Target: band gap of MgZnO2 (P-4m2) equal to 2.25 eV within 0.01 eV, varying pressure. Method AM05, code ABINIT 10.8.3. The setting can only take the values 0, 4, 8 and 12 GPa.

First run, at 0 GPa: 2.00 eV. Too low at the extreme setting means the remaining settings are all on one side. The next run uses 8 GPa and returns 2.18 eV. Fitting a line through the last two results puts the target near 11.1 GPa. I ran the nearest setting, 12 GPa: 2.26 eV. This meets the target within the tolerance. Total: three runs.

For reference, here are the runs in the sequence they were done.

```
pressure (GPa)	band gap (eV)
0	2.00
8	2.18
12	2.26
```